**Screening silicon-doped crystals for a given substitution energy**

Target: a substitution energy of 1.12 eV, within 0.05 eV. Candidates: 12 silicon-doped crystals. Method: MACE-MPA-0+D3(BJ) in MACE, one candidate per run.

Earlier calculations give the change in volume per atom of each candidate:

```
candidate    crystal structure                                                                defect  change in volume (%)
Ga2SeS                   P-6m2                                            Si-doped, cell of 32 atoms                  -0.5
AlAs               zinc blende                                            Si-doped, cell of 54 atoms                   0.3
GaSe                  P6_3/mmc  Si-doped, −0.8% biaxial strain in the (0001) plane, cell of 32 atoms                  -0.4
AlGa2In3P6                P3m1                                            Si-doped, cell of 36 atoms                  -0.5
ZnGeO3                     R-3                                            Si-doped, cell of 40 atoms                  -1.2
GaInAs2                   P3m1                                            Si-doped, cell of 36 atoms                  -0.3
Al2Ga2P3N                   C2                                            Si-doped, cell of 32 atoms                   4.3
Al4GaSb2As3               Imm2                                            Si-doped, cell of 30 atoms                  -0.8
Al2In2AsP3                  Pm                                            Si-doped, cell of 32 atoms                  -0.3
Ga3AlAs4                    Pm                                            Si-doped, cell of 32 atoms                  -1.1
AlGaBiSb                   R3m                                            Si-doped, cell of 28 atoms                  -2.1
Cu2ZnSnSe4               I-42m                                            Si-doped, cell of 32 atoms                  -1.0
```

Earlier results for silicon-doped crystals show that those with a larger change in volume per atom mostly have a higher substitution energy. This guides the choice of candidates.

For Si-doped Al4GaSb2As3, the first candidate, the substitution energy is 1.06 eV.

Too low. A crystal with a larger change in volume per atom is chosen, Si-doped Ga2SeS (-0.5 %), and gives 0.80 eV.

Contrary to the rule of thumb, Si-doped Ga2SeS lies further from the target. Factors other than the change in volume per atom play a part. The search goes on. Since the value is below the target, the search moves to a larger change in volume per atom. Si-doped GaInAs2, at -0.3 %, yields 1.12 eV.

The crystal meets the criterion, so no further candidate is needed. Total: three runs.